Which of the 11 point defects in crystals that contain calcium has a substitution energy of 6.147 eV, give or take 0.200 eV? I checked one candidate at a time with r2SCAN+D3(BJ)-ATM calculations in the unnamed plane-wave code.

Earlier calculations already give the change in volume per atom of every candidate, listed below.

| candidate | crystal structure | defect | change in volume (%) |
|---|---|---|---|
| CaWO4 | I4_1/a | Lu-doped, cell of 24 atoms | -2.658 |
| Ca3SnO | Pm-3m | Ge-doped, cell of 40 atoms | -0.852 |
| CaAl2O4 | P2_1/m | Na-doped, cell of 28 atoms | 0.065 |
| CaClF | P6_3/mmc | Sc-doped, cell of 24 atoms | -0.434 |
| CaGa2O4 | spinel | Cd-doped, cell of 28 atoms | -0.625 |
| Ca3Zn2Cu2P4 | P-3m1 | Si-doped, cell of 33 atoms | 0.874 |
| CaF2 | fluorite | Hf-doped, cell of 24 atoms | -0.644 |
| CaO | rock salt | Br-doped, cell of 32 atoms | 4.802 |
| Ca2Ta2O7 | Fd-3m | P-doped, cell of 44 atoms | 3.114 |
| CaCuAs | P6_3/mmc | Te-doped, cell of 24 atoms | 2.726 |
| CaMoO4 | I4_1/a | Ta-doped, cell of 48 atoms | -0.027 |

To choose, I relied on what earlier results show for point defects in crystals that contain calcium: where the change in volume per atom is larger, the substitution energy is mostly higher too.

First up was Si-doped Ca3Zn2Cu2P4, with a result of 1.702 eV. That is too low, so the next candidate needed a larger change in volume per atom: Br-doped CaO, with 4.802 %. It gave 6.067 eV. This one fits, and the search ended after two runs.